The task is to find a crystal with an electron affinity of 3.076 eV, within 0.020 eV, among 12 films that contain antimony. Calculations run one by one with r2SCAN in the unnamed code. The crystal structures were relaxed beforehand with PBEsol. The following table gives the band gap of each candidate. All values come from earlier calculations.

```
candidate           crystal structure    film  band gap (eV)
Al4SbP3(11-20)                    R3m   4.0 Å            2.2
GeSnSb2Te5(010)                    Cm  12.2 Å            0.6
ScNiSb(110)              half-Heusler  19.2 Å            0.2
HfTiCo2Sb2(11-20)                 R3m   8.4 Å            0.3
GaInSb2(11-20)                   P3m1   4.5 Å            1.5
AlGaIn2Sb4(11-20)                P3m1  11.2 Å            1.1
Ga2SbAs(11-20)                    R3m   6.3 Å            0.3
ScGe2SbTe5(010)                    Cm  11.9 Å            0.9
Al3Ga2SbAs4(11-20)                R3m   4.1 Å            1.9
SbPO4(010)                     P2_1/m  10.9 Å            4.0
AlIn4Sb2P3(11-20)                 R3m   4.3 Å            1.9
Ga4SbAsP2(11-20)                  R3m   4.0 Å            1.9
```

The search relies on earlier results for films that contain antimony. In these, the electron affinity is mostly smaller where the band gap is larger.

Al4SbP3(11-20) is calculated first. It gives 3.688 eV.

Too high. So the next pick has a larger band gap. SbPO4(010), with 4.0 eV, gives 3.090 eV.

This crystal fits. The search is complete after two runs.